This section describes a search among 13 crystals that contain zirconium for a density of 7.281 g/cm³ (tolerance 0.200 g/cm³). Candidates were calculated sequentially with MACE-MPA-0 in MACE 0.3.16.

The mean atomic mass of each candidate is already known and is listed below.

| candidate | mean atomic mass (u) |
|---|---|
| ZrHfCN (Pmm2) | 73.9 |
| ZrSi4Sn3S2O14 (Pm) | 35.3 |
| Zr2CrMo5N8 (P2/m) | 51.6 |
| ZrV4N5 (Immm) | 36.5 |
| ZrSiO4 (Cmmm) | 30.6 |
| ZrGa3 (I4/mmm) | 75.1 |
| Zr2Hf2SnS10 (R-3m) | 65.2 |
| Ba3ZrTi2O9 (P4/mmm) | 49.5 |
| Zr2SiC (Pmc2_1) | 55.6 |
| ZrNi2Sb (P6_3/mmc) | 82.6 |
| ZrHfGe2N4 (Pmm2) | 58.9 |
| Zr2SiSnO8 (Amm2) | 38.1 |
| NaScZr2O6 (Fm-3m) | 34.6 |

For crystals that contain zirconium, earlier calculations indicate that the density is mostly higher where the mean atomic mass is higher. This relation informed the order in which candidates were examined.

The calculation for Zr2SiC, the first candidate, gives 6.289 g/cm³.

The result is under the target, so we moved to Zr2Hf2SnS10, a crystal with a higher mean atomic mass (65.2 u). Its value is 5.402 g/cm³.

For Zr2Hf2SnS10, the value departs from the target instead of approaching it. The mean atomic mass alone therefore does not account for the trend. Being below the target, this result points to a higher mean atomic mass. ZrNi2Sb, with 82.6 u, was therefore calculated next and gives 8.499 g/cm³.

The last two results, connected by a straight line, point to a mean atomic mass of around 75.8 u. Of those remaining, ZrGa3 lies nearest at 75.1 u and yields 7.173 g/cm³.

The search thus ends with this crystal, whose value agrees with the target of 7.281 g/cm³ within the tolerance.